# Step by step: matching a target electron affinity among films that contain sulfur

Here we search among 10 films that contain sulfur for an electron affinity of 4.2 eV. A result within 0.1 eV counts as a match. We calculate the candidates one after another with r2SCAN in GPAW. Before we begin, it helps to look at the band gap of each candidate. The values come from earlier calculations and are shown below.

\begin{tabular}{lrrr}
\hline
candidate & crystal structure & film & band gap (eV) \\
\hline
Zn2BeSeS2(010) & Imm2 & 16.7 Å & 3.2 \\
Mg2SeS(100) & Pmmn & 9.4 Å & 1.7 \\
TlBS3(010) & P2\_1/c & 5.9 Å & 2.5 \\
Pb5SeS4(100) & C2/m & 6.2 Å & 0.9 \\
Ca3SeS2(11-20) & P-6m2 & 10.0 Å & 2.5 \\
Zn2TeS(11-20) & R3m & 8.1 Å & 2.3 \\
AlGaS3(001) & C2/m & 20.3 Å & 1.8 \\
CdBiS2Br(100) & C2/m & 13.3 Å & 1.2 \\
BPS4(100) & I-4 & 5.3 Å & 2.7 \\
CdPbSeS(11-20) & P3m1 & 8.1 Å & 1.7 \\
\hline
\end{tabular}

When we choose among the candidates, a pattern from earlier results helps. In films that contain sulfur, those with a larger band gap mostly have a smaller electron affinity.

1. We start with CdPbSeS(11-20), whose electron affinity comes out as 3.8 eV.
2. Too low. So the next pick has a smaller band gap. CdBiS2Br(100), with 1.2 eV, gives 4.2 eV.

This lies close enough to 4.2 eV, so the search ends with this crystal after two runs.